Among 15 crystals that contain oxygen, we look for one whose maximum zone-centre phonon frequency without LO shift is 661.18 cm⁻¹, to within 20.00 cm⁻¹. Each candidate is calculated in turn with PBE+U, using the unnamed plane-wave code.

Earlier calculations give the bulk modulus of every candidate. These values are collected in the following table.

| candidate | bulk modulus (GPa) |
|---|---|
| SrCeO3 (P3m1) | 103 |
| Ba2TiPbO6 (P4/mmm) | 130 |
| La2HfPbO6 (R-3) | 89 |
| Sr2ZrNbO6 (P4/mmm) | 162 |
| La2ZrPbO6 (R-3) | 87 |
| ZrGeO4 (Cmmm) | 199 |
| Li2ZrWO6 (P4/m) | 134 |
| TiSiO4 (F-43m) | 111 |
| GaInCu2O4 (P-3m1) | 126 |
| HfGeO4 (Cmmm) | 205 |
| La2TiPbO6 (R-3) | 92 |
| ScGaCu2O4 (P-3m1) | 135 |
| AlGaCu2O4 (P-3m1) | 153 |
| HfGeO4 (F-43m) | 94 |
| La2SnPbO6 (R-3) | 85 |

Within crystals that contain oxygen, earlier results show a higher bulk modulus mostly paired with a higher maximum zone-centre phonon frequency without LO shift, and this is what guides the choice here.

The first candidate is AlGaCu2O4, whose maximum zone-centre phonon frequency without LO shift comes out as 742.30 cm⁻¹.

The result lies above the target. We therefore turn to a crystal with a lower bulk modulus, namely Ba2TiPbO6 (130 GPa), and obtain 674.33 cm⁻¹.

This crystal is therefore the one we were looking for.